# Screening crystals that contain iron for a target mean nearest-neighbour distance

Among 12 crystals that contain iron, we want one with a mean nearest-neighbour distance of 2.70 Å, accepting a deviation of up to 0.02 Å. The candidates are run one by one with PBE in the unnamed plane-wave code. The following table lists the mean atomic mass of each candidate, known before the search.

| candidate | structure | mean atomic mass (u) |
|---|---|---|
| FeCo7Ni8 | Fmmm | 59 |
| Fe5Co2Pt3 | P4/mmm | 98 |
| FeNiB2 | I-4m2 | 34 |
| MnFe3CoPt3 | P-4m2 | 108 |
| FeMoBiP | Pm | 98 |
| Hf2FeAgO6 | R3 | 62 |
| FeCoNiPt | R3m | 92 |
| FeCo2 | I4/mmm | 58 |
| FePd | P4/mmm | 81 |
| FeNi2Mo2 | C2/m | 73 |
| Na2MnFeF6 | C2/m | 27 |
| Fe3Co5 | Pmm2 | 58 |

We let earlier results guide the search. For crystals that contain iron, those with a higher mean atomic mass have mostly shown a larger mean nearest-neighbour distance.

A first run for FeCo7Ni8 yields 2.46 Å. That is too low, so the next candidate should have a higher mean atomic mass. We chose FePd, whose mean atomic mass is 81 u, and it gives 2.69 Å. With this value inside the tolerance, the search is complete and this crystal is the answer.